Band gap across crystals of space group R3: locating a match

Goal: a band gap of 5.5 eV, with a tolerance of 0.2 eV. Candidates: 11 crystals of space group R3. Method: SCAN in GPAW, one crystal per run. These calculations used structures already relaxed with PBEsol. For all candidates, the mean atomic mass is available beforehand:

| candidate | mean atomic mass (u) |
|---|---|
| Ni4Si3Ge | 48.96 |
| YAlO3 | 32.78 |
| MgTi2GeO6 | 28.87 |
| AlGa2InS6 | 47.36 |
| ZnCdSn2O6 | 51.12 |
| ZnCdSiGeO6 | 37.45 |
| ScGa2InO6 | 39.52 |
| ScGa2InSe6 | 77.30 |
| La2GaInO6 | 55.84 |
| Sc2GaInO6 | 37.04 |
| Mg2SiGeO6 | 24.53 |

For crystals of space group R3, a higher mean atomic mass has mostly come with a smaller band gap in earlier results, and the choice uses this.

To begin, ScGa2InSe6 was calculated. It gives 0.9 eV. To bring the value up, the next candidate has a lower mean atomic mass: Sc2GaInO6 (37.04 u). It returns 4.4 eV. Below target, so MgTi2GeO6 is chosen for its lower mean atomic mass of 28.87 u. It yields 1.8 eV. Mean atomic mass pointed one way, but the result for MgTi2GeO6 went the other. The rule of thumb has limits. To bring the value up, the next candidate has a lower mean atomic mass: Mg2SiGeO6 (24.53 u). It returns 5.4 eV. That matches 5.5 eV within the tolerance, so this is the crystal.